Finding the biaxial strain in the (001) plane that gives Ba2TiNbO6 (P4/mmm) a set in-plane stress

Find, with LDA in SIESTA, the biaxial strain in the (001) plane that gives Ba2TiNbO6 (P4/mmm) an in-plane stress of -4.8 GPa within 0.8 GPa. Runs can be made at -2, -1, +1 and +2 % only.

Start at +2 %, which gives 7.5 GPa.

Value too high. Since more stretching needs more tensile stress, next: -1 %, giving -4.4 GPa. The target of -4.8 GPa is met within the tolerance, and the search stops here.